### Work function of films that contain silicon and selection of a candidate

The aim is to identify which of 11 films that contain silicon has a work function of 3.622 eV, within 0.070 eV. The work function is calculated for one candidate at a time with PBEsol in Quantum ESPRESSO.

For each candidate, the mean nearest-neighbour distance has been obtained in earlier calculations. These values are listed here.

\begin{tabular}{lrrr}
\hline
candidate & crystal structure & film & mean nearest-neighbour distance (Å) \\
\hline
W3MoSi8(010) & Immm & 11.7 Å & 2.551 \\
CoNiSi(010) & Pnma & 3.6 Å & 2.301 \\
Ni2Si(100) & Pnma & 9.8 Å & 2.288 \\
NiSi(001) & Pnma & 5.5 Å & 2.228 \\
Ti2AlIr2Si3(010) & – & 9 Å, Al at the surface & 2.402 \\
Ba2Ca3Si5(001) & – & 10 Å, Ba at the surface & 2.731 \\
TiPdSi2(100) & Pmn2\_1 & 7.8 Å & 2.494 \\
HfPdSi(001) & Pnma & 3.8 Å & 2.467 \\
HfSi(100) & Pnma & 6.8 Å & 2.522 \\
SrLa3Si4(001) & – & 12 Å, Sr at the surface & 2.748 \\
NiRuSi2(001) & P2\_1 & 13.7 Å & 2.357 \\
\hline
\end{tabular}

Earlier results for films that contain silicon show that those with a larger mean nearest-neighbour distance mostly have a smaller work function. This is used to guide the choice of candidates. A first calculation for NiRuSi2(001) gave a work function of 4.512 eV. Since the value was above the target, HfSi(100) was tried next, with a larger mean nearest-neighbour distance of 2.522 Å. The result was 2.981 eV. Joining the last two results by a straight line, the target corresponds to a mean nearest-neighbour distance of approximately 2.453 Å. The calculation for HfPdSi(001), the nearest remaining candidate at 2.467 Å, gave 3.666 eV. With this result inside the tolerance, the search among the crystals was concluded after three runs.